We search 11 crystals that contain selenium for one with a volume per atom of 20.0 Å³. A deviation of up to 0.4 Å³ is accepted. Each candidate is calculated in turn with revTPSS in VASP.

The mean atomic mass of all candidates is already available. It is listed below.

| candidate | mean atomic mass (u) |
|---|---|
| Zn4Te3Se (P-43m) | 90.41 |
| Pb4Se3S (P4/mmm) | 137.22 |
| NaLi2AgSe2 (P-4m2) | 50.45 |
| LiTiSe2 (P-3m1) | 53.19 |
| CuSe (wurtzite) | 71.26 |
| AlAgSe2 (I-42d) | 73.20 |
| SnPbTeSe (P4/mmm) | 133.12 |
| GaInTl2Se4 (I-42m) | 113.65 |
| Cd2SeS (R-3m) | 83.96 |
| CdSe (zinc blende) | 95.69 |
| WSe3 (P4/ncc) | 105.19 |

Earlier results for crystals that contain selenium help here. In them, mean atomic mass and volume per atom mostly increase together. The choice of candidate follows from this. First, CdSe is calculated. Its volume per atom is 29.1 Å³. This is above the target. A lower mean atomic mass should help. LiTiSe2 has a mean atomic mass of 53.19 u, and its result is 18.0 Å³. The value is too low. We therefore choose a crystal with a higher mean atomic mass. That crystal is AlAgSe2, with 73.20 u. It gives 24.6 Å³. The value lies above the target. So the next candidate should have a lower mean atomic mass. We take CuSe, whose mean atomic mass is 71.26 u. The result is 19.9 Å³. This value is close enough to 20.0 Å³. The search is complete after four runs.